Aim of this experiment: find the biaxial strain in the (0001) plane that brings the maximum zone-centre phonon frequency without LO shift of Li2NbBiO6 (R-3) to 709.96 cm⁻¹ (tolerance 0.80 cm⁻¹). Method: PBE, as implemented in VASP. Each run must use one of the settings 0, +0.75, +1.5 and +2.25 %. Other settings are not available.

At 0 %, the first calculation gives 720.77 cm⁻¹.

Because the opening run was made at an extreme setting and already gave a value that is too high, the search can only move in one direction. We continue with +1.5 %, which yields 709.87 cm⁻¹.

With this, the target of 709.96 cm⁻¹ is met within the tolerance, and the search stops.

Between the runs, an interpolation puts the exact target of 709.96 cm⁻¹ near +1.488 %.